The aim here is to find the share of Pd replaced by Ag at which Co5Pd2 (R-3m) has a volume per atom of 13.053 Å³, to within 0.030 Å³, using EAM in LAMMPS. Runs are only possible at the following settings: 0, 25, 50, 75 and 100 %.

The first run, at 25 %, gives 12.575 Å³.

This is too low, and a single run does not show which way to go, so a second run follows at 75 %. It gives 12.889 Å³.

We are heading in the right direction but are not there yet. A run at 100 %, further along, gives 13.058 Å³.

This is close enough to the target of 13.053 Å³, within the tolerance, and the search ends after three runs.